The aim was to find, among 12 crystals that contain tungsten, one whose mean nearest-neighbour distance is 1.85 Å to within 0.03 Å, calculating candidates one after another with r2SCAN+rVV10 in the unnamed plane-wave code. We already had the mean atomic mass of each candidate, listed here.

| candidate | mean atomic mass (u) |
|---|---|
| NbW2MoSe4S4 (P-6m2) | 83.39 |
| WMoO6 (Pmc2_1) | 46.97 |
| WMoSe2S2 (P3m1) | 83.64 |
| W2Te3Se (Cm) | 138.24 |
| Re2WTe2Se2S2 (P3m1) | 114.84 |
| ReWTeS3 (P2_1/m) | 98.97 |
| WSe2 (R3m) | 113.93 |
| Ru3W (P6_3/mmc) | 121.76 |
| Nb2WMoSe6S2 (Pm) | 83.63 |
| Ru4W (I4/m) | 117.62 |
| ZrWSi2 (P-6m2) | 82.81 |
| SrW2O6 (C2/m) | 61.25 |

Among crystals that contain tungsten, a higher mean atomic mass has mostly gone with a larger mean nearest-neighbour distance in earlier results, and this guides which candidate to try. The search began with ZrWSi2, with a result of 2.46 Å. The value is above the target, and the next candidate therefore has a lower mean atomic mass. For WMoO6, with 46.97 u, the result is 1.77 Å. The last two results, taken on a straight line, call for a mean atomic mass near 51.13 u, and the best match remaining, SrW2O6 with 61.25 u, gives 1.96 Å. Taken together, the results so far and the rule guiding the search place the wanted crystal at a mean atomic mass between 46.97 u and 61.25 u, but none of the remaining untried candidates falls in that range. The closest result was that of WMoO6, at 1.77 Å, so the search ends here after three runs without a match.